Locating the pressure at which ZnSnO2 (Pm) attains a given mean nearest-neighbour distance

The aim here is to find the pressure for which ZnSnO2 (Pm) has a mean nearest-neighbour distance of 2.0609 Å, within 0.0020 Å, using PBE calculations in GPAW. Runs are limited to 0, 4, 8 and 16 GPa, and no intermediate settings are available.

At 0 GPa, the starting point, the result is 2.0786 Å. Physically, pressure usually brings the atoms closer together. As the value so far is too high, the next run was made with 4 GPa, which yields 2.0689 Å. A linear estimate from the last two results places the target near 7.3 GPa. We therefore run at 8 GPa, the closest available setting, and obtain 2.0598 Å. The deviation from the target is now within the tolerance. In all, three runs were made.